Using GPAW 26.7.0 with PBEsol, a series of runs is made to locate the share of Se replaced by Te at which the mean nearest-neighbour distance of ZrTiSe4 (single layer) matches 2.6481 Å to within 0.0100 Å. Only the settings 0, 37.5, 62.5, 87.5 and 100 % are available for these runs.

The search begins at 37.5 %, where the value is 2.6096 Å. That is too low, but which way to go is not yet known from one run. A trial at 87.5 % gives 2.7081 Å. Fitting a straight line to the last two results puts the target at roughly 57 %. The closest setting that can be used is 62.5 %, and it gives 2.6546 Å. The target is reached to within tolerance, and the search ends.